**Finding the share of O replaced by N that gives HfTeO (P3m1) the wanted lattice parameter c**

Using r2SCAN in VASP 6.6.1, we search for the share of O replaced by N that gives HfTeO (P3m1) a lattice parameter c of 5.851 Å, within 0.004 Å. Only the settings 0, 11.11, 16.67 and 25 % were available for the calculations.

The search begins at 25 %, with a result of 5.985 Å. With the first run at an extreme setting and its value too high, every remaining setting lies on one side of it. Of these, we take 16.67 % next, and it gives 5.850 Å. The result is within the tolerance, so the search is complete after two runs in total. To hit 5.851 Å exactly, interpolation between the runs suggests about 16.73 %.